12 crystals that contain scandium are candidates. Target longitudinal speed of sound: 4.268 km/s, within 0.200 km/s. Each is calculated in turn with MACE-MPA-0 in MACE.

Each candidate with its known mean atomic mass:

| candidate | mean atomic mass (u) |
|---|---|
| Sc2AlN3 (Cm) | 26.49 |
| YScAl2N4 (Pm) | 30.48 |
| Sc2CdO4 (spinel) | 38.05 |
| Sc2InCu3O6 (C2/m) | 40.95 |
| La5ScO9 (R3) | 58.90 |
| Sc3HfAl2Ga2 (C2/m) | 63.35 |
| Sc2AlGaSe6 (R3) | 66.04 |
| ScBiTeO2 (I4mm) | 82.71 |
| ScPtSb (half-Heusler) | 120.60 |
| YSc3AlN5 (R3m) | 32.08 |
| ScAlIn2N4 (C2/m) | 44.70 |
| ScSiO (R-3m) | 29.68 |

Earlier results for crystals that contain scandium show that those with a higher mean atomic mass mostly have a lower longitudinal speed of sound. This guides the choice.

Sc2AlN3 first: 8.008 km/s. To bring the result down, ScBiTeO2 was tried, having a higher mean atomic mass of 82.71 u. It gives 3.934 km/s. The value lies below the target, and a candidate with a lower mean atomic mass is taken: Sc2AlGaSe6 (66.04 u), which gives 4.223 km/s. This is the crystal sought, found after three runs.